# Finding a crystal with a chosen net spin moment per atom among films that contain copper

Which of these 12 films that contain copper has a net spin moment per atom of 0.47 μB, within 0.03 μB? I calculate the net spin moment per atom one candidate at a time, with PBEsol in the unnamed plane-wave code. Each candidate's density of states near the Fermi level, taken from earlier calculations, is shown below.

| candidate | crystal structure | film | DOS within 0.2 eV of the Fermi level (states/eV per atom) |
|---|---|---|---|
| AlCo2Cu(001) | C2/c | 8.3 Å | 1.037 |
| NiCuO4(110) | Imma | 7.9 Å | 0.557 |
| LiCu2F5(001) | Cmcm | 14.6 Å | 0.316 |
| FeCoCu(010) | – | 8 Å, Cu at the surface | 0.816 |
| AlCo3Cu5(100) | – | 8 Å, Co at the surface | 1.129 |
| CoCu2Ru(11-20) | P3m1 | 6.4 Å | 0.960 |
| AlCoCu(110) | I4mm | 4.0 Å | 0.932 |
| Ni4Cu2Pt3(001) | – | 12 Å, Cu at the surface | 1.297 |
| Al5FeCu4(010) | C2/m | 6.0 Å | 0.535 |
| AlCoCu3(100) | – | 7 Å, Al at the surface | 0.571 |
| CoNiCu(110) | I4mm | 5.2 Å | 1.185 |
| CoCu5Pt(010) | Cm | 6.5 Å | 0.752 |

I rely on a trend seen in earlier results for films that contain copper: a higher density of states near the Fermi level usually means a larger net spin moment per atom.

The first calculation, for AlCo2Cu(001), gives 0.58 μB. Too high. Moving to a lower density of states near the Fermi level, the next choice is AlCoCu(110) (0.932 states/eV per atom), which yields 0.36 μB. Linear estimate: the target lies near a density of states near the Fermi level of 0.984 states/eV per atom. The closest remaining candidate is CoCu2Ru(11-20) (0.960 states/eV per atom), which gives 0.48 μB. That is the crystal sought. I needed three runs to find it.